At which biaxial strain in the (001) plane does the mean nearest-neighbour distance of BaTiO3 (cubic perovskite) reach 2.09 Å, within 0.01 Å? This is answered with PBEsol calculations in VASP. The accessible settings are limited to -4.5, -3, -1.5 and 0 %, and no intermediate values can be run.

At 0 %, the first run gives 2.16 Å. It is known that stretching a crystal usually moves its atoms apart. With the current value too high, the search moves to -1.5 %, and the run returns 2.14 Å. Next, a linear estimate through the last two runs gives about -5.3 %, so the run is made at -4.5 %, the nearest available. It gives 2.09 Å. This meets the target of 2.09 Å within the tolerance, and no further runs are needed after three runs.